### The ionisation energy of films with (11-20) faces that contain oxygen and the search for a target value

Sought: a crystal among 10 films with (11-20) faces that contain oxygen with an ionisation energy of 6.79 eV, to within 0.10 eV. Calculations use PBEsol in VASP 6.6.1, one candidate after another.

The table lists the mean nearest-neighbour distance for each candidate, taken from earlier calculations.

<table>
<tr><th>candidate</th><th>crystal structure</th><th>film</th><th>mean nearest-neighbour distance (Å)</th></tr>
<tr><td>YZnPO(11-20)</td><td>R-3m</td><td>7.7 Å</td><td>2.25</td></tr>
<tr><td>YCuSO(11-20)</td><td>R3m</td><td>5.7 Å</td><td>2.12</td></tr>
<tr><td>AlAgO2(11-20)</td><td>R-3m</td><td>8.6 Å</td><td>1.90</td></tr>
<tr><td>Sc2O3(11-20)</td><td>R-3</td><td>10.7 Å</td><td>2.02</td></tr>
<tr><td>ScAlO3(11-20)</td><td>R3c</td><td>7.6 Å</td><td>1.90</td></tr>
<tr><td>LaLuO3(11-20)</td><td>P3m1</td><td>5.6 Å</td><td>2.16</td></tr>
<tr><td>ZnCdO2(11-20)</td><td>P3m1</td><td>6.8 Å</td><td>1.97</td></tr>
<tr><td>AlInCu2O4(11-20)</td><td>P-3m1</td><td>6.1 Å</td><td>1.85</td></tr>
<tr><td>AlGaO3(11-20)</td><td>R3c</td><td>4.9 Å</td><td>1.83</td></tr>
<tr><td>BeO(11-20)</td><td>wurtzite</td><td>4.0 Å</td><td>1.56</td></tr>
</table>

Within films with (11-20) faces that contain oxygen, mean nearest-neighbour distance and ionisation energy mostly move in opposite directions in earlier results, with a larger mean nearest-neighbour distance giving a lower ionisation energy. This guides which candidate comes next.

1. First up is ZnCdO2(11-20), with a result of 5.86 eV.
2. The value falls short, so the next candidate has a smaller mean nearest-neighbour distance: AlGaO3(11-20) (1.83 Å), giving 6.84 eV.

It is therefore the crystal that was sought, and no further candidates need checking.